The question here is which strain along [001] under uniaxial stress gives Ba2ZrSnO6 (P4/mmm) a volume per atom of 14.866 Å³, within 0.010 Å³. I calculated it with PET-OMat-S in UPET 0.3.1. I have -3, -2, -1 and 0 % to choose from when setting up runs, and nothing in between.

First run: 0 %, result 14.946 Å³. The result so far is too high. Since stretching a crystal usually gives it more volume, I moved to -1 %, which gives 14.867 Å³. That is within the tolerance, so the search ends here.